Here we search among 10 crystals of three elements for a density of 9.43 g/cm³. A result within 0.20 g/cm³ counts as a match. We calculate the candidates one after another with r2SCAN in GPAW. We already know the mean atomic mass of every candidate. It is shown in the table below.

\begin{tabular}{lr}
\hline
candidate & mean atomic mass (u) \\
\hline
TlAgSe2 (I-4m2) & 117.55 \\
HfMoN2 (P-3m1) & 75.61 \\
In2CdTe4 (I-42m) & 121.78 \\
CrCuS2 (R3m) & 44.92 \\
LiInSi (half-Heusler) & 49.95 \\
Cu3Ag3Sn2 (Pmm2) & 93.96 \\
MgHg2S3 (P3m1) & 86.94 \\
Si2Ge11Sn3 (Pm) & 75.70 \\
Na2PdC2 (P-3m1) & 35.28 \\
K4ZnSb2 (C222\_1) & 66.47 \\
\hline
\end{tabular}

When we choose among the candidates, a pattern from earlier results helps. In crystals of three elements, those with a higher mean atomic mass mostly also have a higher density.

First we take Na2PdC2, for which the density is 3.27 g/cm³. Too low. So the next pick has a higher mean atomic mass. Cu3Ag3Sn2, with 93.96 u, gives 9.38 g/cm³. This falls within the tolerance, so the search is complete after two runs, and this crystal is our answer.